## Selecting from crystals of space group Pm that contain nitrogen by band gap

optB88-vdW calculations in VASP, one candidate at a time, are used to find which of 9 crystals of space group Pm that contain nitrogen has a band gap of 2.0 eV to within 0.1 eV. All geometries come from a prior relaxation with PBEsol. The table lists the mean atomic mass, known beforehand, for each candidate.

```
candidate      mean atomic mass (u)
YScAl2In2N6                      42
Ge2SiN4                          33
Ga4AsPN2                         52
SiGe4SnN8                        39
Ge2SnN4                          46
YAl3Ga3InN8                      38
Y2Al3Ga3N8                       36
Al3Ga3In2N8                      39
Sc4AlGaIn4N10                    44
```

Earlier results for crystals of space group Pm that contain nitrogen show that those with a higher mean atomic mass mostly have a smaller band gap. This guides the choice of the next candidate.

First candidate: Ga4AsPN2, band gap 0.0 eV. Too low, so a crystal with a lower mean atomic mass is next: YAl3Ga3InN8 (mean atomic mass 38 u). It gives 2.0 eV. This crystal is the one that was looked for, and the search ends.